Exercise: at which pressure does the mean nearest-neighbour distance of Ir (fcc) reach 2.66 Å, within 0.01 Å? Calculations with PET-OMAD-S in UPET answer this. Only the settings 0, 5, 10 and 20 GPa can be used for runs.

At 0 GPa, the first run gives 2.71 Å. With the value too high and given that pressure usually brings the atoms closer together, the search moves to 5 GPa. Result: 2.70 Å. A linear estimate gives about 25.0 GPa. The nearest setting that can be run is 20 GPa. It gives 2.66 Å. This is within the tolerance, and the search stops here, after three runs.